The maximum zone-centre phonon frequency without LO shift is calculated with SevenNet-0 in SevenNet 0.13.0 for one candidate at a time, until one of 9 crystals that contain chlorine gives 306.0 cm⁻¹ within 10.0 cm⁻¹. Earlier calculations give the following values of volume per atom for the candidates.

```
candidate  structure  volume per atom (Å³)
CuAgCl2         P3m1                 23.02
Co2As2PCl       P2_1                 14.99
MgZnCl4         Cmmm                 22.36
TbY2ClO4      P4/mmm                 17.25
MnBiS2Cl        C2/m                 22.86
Na2YAuCl6      Fm-3m                 30.42
NaCl       rock salt                 23.00
V4AsC2Cl       P-6m2                 12.57
DyY2ClO4      P4/mmm                 17.13
```

Among crystals that contain chlorine, a larger volume per atom has mostly been found together with a lower maximum zone-centre phonon frequency without LO shift in earlier calculations, and the search is guided accordingly. First, Co2As2PCl is calculated. Its maximum zone-centre phonon frequency without LO shift is 356.2 cm⁻¹. This is too high, so a crystal with a larger volume per atom is taken next: DyY2ClO4, with 17.13 Å³. It gives 541.2 cm⁻¹. The result for DyY2ClO4 moved away from the target, against the rule of thumb, so the volume per atom is not all that counts. The search is continued. Since the value is too high, CuAgCl2 is calculated next for its larger volume per atom of 23.02 Å³. The result is 252.8 cm⁻¹. From a straight line through the two latest results, a volume per atom of about 21.93 Å³ is expected. Of the remaining crystals, MgZnCl4 (22.36 Å³) is nearest, giving 299.4 cm⁻¹. This matches 306.0 cm⁻¹ within the tolerance, so the search is concluded with this crystal.